Among 14 films with (10-10) faces that contain oxygen, we look for one whose electron affinity lies within 0.100 eV of 3.839 eV. The calculations use the unnamed code at the PBEsol level, one candidate at a time. Each candidate's mean nearest-neighbour distance has already been calculated. The values are summarised in the table below.

```
candidate,crystal structure,film,mean nearest-neighbour distance (Å)
MgZnO2(10-10),R-3m,3.5 Å,1.9766
MgCdO2(10-10),R-3m,5.4 Å,1.9894
K2Ge2Pb2O7(10-10),P-3,15.0 Å,1.9664
ZrGe2O6(10-10),P-31m,12.7 Å,1.8682
Mg3Zn2CdO6(10-10),P31m,14.9 Å,1.9597
LaYO3(10-10),R32,6.9 Å,2.1867
Mg3ZnO4(10-10),–,"12 Å, Zn at the surface",1.9921
AlAgO2(10-10),P6_3/mmc,5.0 Å,1.8978
Mg2Zn3CdO6(10-10),P31m,14.9 Å,1.9557
Si5S2O8(10-10),–,"7 Å, S at the surface",1.7001
MgZn2Cd3O6(10-10),P31m,10.1 Å,1.9814
WTeO6(10-10),R-3,7.3 Å,1.8120
AlInCu2O4(10-10),P-3m1,5.3 Å,1.8648
AlCuO2(10-10),P6_3/mmc,12.3 Å,1.8518
```

For films with (10-10) faces that contain oxygen, earlier calculations indicate that a smaller electron affinity mostly accompanies a larger mean nearest-neighbour distance. The candidates are ranked accordingly.

For the first candidate, Mg3Zn2CdO6(10-10), the result is 4.320 eV.

The result lies above the target. We therefore move to a larger mean nearest-neighbour distance and try MgCdO2(10-10) (1.9894 Å), which gives 3.792 eV.

With this result inside the tolerance, the crystal sought has been found.